It is to be determined at which pressure the lattice parameter a of Si6GeC5 (Cm) is 16.8823 Å, with a tolerance of 0.0200 Å. PBE calculations in GPAW are used for this. The runs are limited to 0, 4, 8 and 12 GPa, and no other settings can be calculated.

A first run was made at 8 GPa, giving 16.7757 Å. It is known that pressure usually shortens the lattice parameters. As the current value is too low, 4 GPa is chosen for the next run, and a value of 16.8810 Å is obtained. The tolerance is met, so the search is ended here.